# The biaxial strain in the (0001) plane at which CdHgSeS (R3m) reaches the wanted mean nearest-neighbour distance

The question was which biaxial strain in the (0001) plane brings the mean nearest-neighbour distance of CdHgSeS (R3m) to 2.564 Å, give or take 0.001 Å. I answered it with PET-MAD-S 1.6 runs in UPET. We can only run it at -3, -2, -1 and 0 %.

I started at -3 %. That gave 2.556 Å. The value is too low. From physics, stretching a crystal usually moves its atoms apart. So the next run uses -2 %. The result is 2.564 Å. This lies within the tolerance of the target. The search took two runs.